The question addressed here was at which share of S replaced by Se the lattice parameter c of InS (R-3m) would equal 25.05 Å to within 0.04 Å. It was answered with MACE-MPA-0+D3(BJ) calculations in MACE. The grid of settings comprised 0, 12.5, 62.5, 87.5 and 100 % only.

Starting at 87.5 %, we obtained 25.81 Å. Since the value was above the target and one run gave no indication of direction, a second calculation was performed at 62.5 %, yielding 25.60 Å. Since the previous step was in the correct direction but too small, a run at 12.5 %, further along, was carried out. It yielded 25.16 Å. The straight line through the previous two runs crossed the target at about 0 %. At 0 %, the setting nearest to this, the value was 25.06 Å. The search was thus concluded at 0 %, with a value of 25.06 Å after four runs.